**Si4Ge3C (Amm2): finding the strain along [010] under uniaxial stress that gives a chosen uniaxial stress**

This section determines the strain along [010] under uniaxial stress at which Si4Ge3C (Amm2) attains a uniaxial stress of 0.90 GPa, with a tolerance of 0.20 GPa. All runs use PBEsol in Quantum ESPRESSO 7.5. Only the settings -1, -0.5, +0.5 and +1 % can be computed.

The search starts at +1 %, where the value is 1.56 GPa. At this stage the value is too high. Because more stretching needs more tensile stress, the search moves to -0.5 %. The result is -0.76 GPa. By a linear estimate, the target lies at about +0.57 %. The closest setting we can use is +0.5 %, which gives 0.81 GPa. The tolerance is satisfied. The search therefore ends.